### Finding the share of N replaced by C that gives Hf2Ti2NbN5 (Imm2) a chosen lattice parameter c

This section looks for the share of N replaced by C at which the lattice parameter c of Hf2Ti2NbN5 (Imm2) comes to 15.6898 Å (to within 0.0100 Å). The calculations use SevenNet-0 in SevenNet. Only the settings 0, 40, 60, 80 and 100 % are available for calculation.

The search starts at 100 %. The result there is 15.9178 Å. With the first setting already at the limit of the range and its result too high, every remaining candidate lies on one side. Next in line is 60 %, with a result of 15.7537 Å. From the last two runs, a linear estimate places the target near 44 %. The run at 40 %, the nearest available, yields 15.6964 Å. That is close enough to the target to count, and the search ends here.

Below, the runs just described are listed in the order in which they took place.

| share replaced (%) | c (Å) |
|---|---|
| 100 | 15.9178 |
| 60 | 15.7537 |
| 40 | 15.6964 |